This search asks at which pressure the minimum direct gap of CO2 (Pa-3) reaches 8.868 eV, within 0.030 eV. HSE06+D3 calculations in VASP answer it. Runs exist only at the following settings: 0, 1.5, 3 and 6 GPa.

A first run at 6 GPa returns 9.085 eV. A value that is too high at the outermost setting leaves only one direction open. The search therefore tries 1.5 GPa next and obtains 8.727 eV. A straight line through the last two runs reaches the target at about 3.3 GPa. The nearest available setting is 3 GPa, which gives 8.863 eV. The target, 8.868 eV, is reached within the tolerance, and the search stops.